We want the thickness of a film with (0001) faces at which Na3Sb (P6_3/mmc) has a mean nearest-neighbour distance of 3.1271 Å, to within 0.0006 Å. The runs below use MACE-MPA-0 in MACE 0.3.16. Only the settings 4.8, 9.5, 14.3 and 19.1 Å can be used here, so any value in between has to be judged from these runs.

We start at 19.1 Å. This gives 3.1251 Å. We began at the edge of the range of settings, and the value fell short. The search can only continue on the remaining side, and the next candidate is 14.3 Å, giving 3.1267 Å. This is acceptably close to the target of 3.1271 Å, so the search is complete.